Progress on screening crystals of space group Pm-3m by Young's modulus

This search goes through 9 crystals of space group Pm-3m looking for a Young's modulus of 205.24 GPa, within 10.00 GPa. We run PET-MAD-S 1.6 in UPET on one candidate at a time. The table below collects the volume per atom of each candidate, taken from earlier calculations.

| candidate | volume per atom (Å³) |
|---|---|
| Y3MgN | 23.077 |
| InBi3N4 | 15.669 |
| Mg3GaAs | 24.840 |
| Li3TlTe3 | 30.875 |
| Ca3SbCl3 | 30.014 |
| Sc3AlN4 | 10.655 |
| SnPb3F8 | 17.092 |
| Nb4C3N | 11.285 |
| Y3InP4 | 22.731 |

Earlier results for crystals of space group Pm-3m show that those with a larger volume per atom mostly have a lower Young's modulus. We use this to guide the choice.

First up is SnPb3F8, with a Young's modulus of 64.17 GPa. The value is too low, so we went for Nb4C3N, which has a smaller volume per atom of 11.285 Å³. It gives 298.01 GPa. The straight line through the last two results reaches the target at a volume per atom of about 13.589 Å³, so InBi3N4, with 15.669 Å³, is next. It comes out at 198.31 GPa. This crystal meets the target of 205.24 GPa, which completes the search.